The aim is the share of Zr replaced by Hf giving ZrO2 (Pca2_1) a density of 8.2 g/cm³, within 0.2 g/cm³, found by MACE-MPA-0+D3(BJ) calculations in MACE. The runs are restricted to 0, 25, 50, 75 and 100 %.

Initially, at 25 %, the value is 7.0 g/cm³. The value is too low, and one run does not show which way to go, so 0 % is tried next: 5.9 g/cm³. A linear estimate places the target at about 52 %. The run at the nearest setting, 50 %, yields 8.1 g/cm³. This is within the tolerance of the target, and the search ends.